### Search over pressure for a chosen lattice parameter a of Si2Ge3C (Imm2)

The lattice parameter a of Si2Ge3C (Imm2) depends on the pressure. The aim is a value of 3.5083 Å, within 0.0070 Å. The runs use PBEsol in VASP. Calculations are available only at 0, 5, 10 and 15 GPa.

The search starts at 0 GPa. The result is 3.6128 Å.
A result that is too high calls for a change of setting. The change is chosen because pressure usually shortens the lattice parameters. 10 GPa is taken next. It yields 3.5103 Å.
This value is close enough to the target. The search is complete.